This memo reports a search for the biaxial strain in the (010) plane at which Cs2HgCl4 (P2_1) has an in-plane stress of 0.27 GPa, to within 0.03 GPa. All runs use PBEsol in VASP 6.6.1. Runs are available only at -1.6, -0.8, +0.8 and +1.6 %.

At -0.8 %, the starting point, the result is -0.15 GPa. The value so far is too low. Since more stretching needs more tensile stress, the next run moves to +0.8 %, which gives 0.15 GPa. The next setting comes from a straight line through the last two runs, which hits the target at roughly +1.44 %. Nearest available is +1.6 %, with 0.28 GPa. That is within tolerance of the target, so the search stops here.